## Finding the thickness of a film with (110) faces that gives GaSb (zinc blende) the wanted surface energy

Using LDA in VASP 6.6.1, we look for the thickness of a film with (110) faces at which the surface energy of GaSb (zinc blende) equals 0.652 J/m² to within 0.003 J/m². Keep in mind that calculations are available only at 4.3, 8.6, 12.8 and 17.1 Å, so the answer has to be one of these settings.

Starting at 4.3 Å, we find 0.556 J/m². A value that is too low at an extreme setting leaves only one direction open. Accordingly, 8.6 Å was examined next, and it gave 0.650 J/m². The target is met within the tolerance, and the search is complete.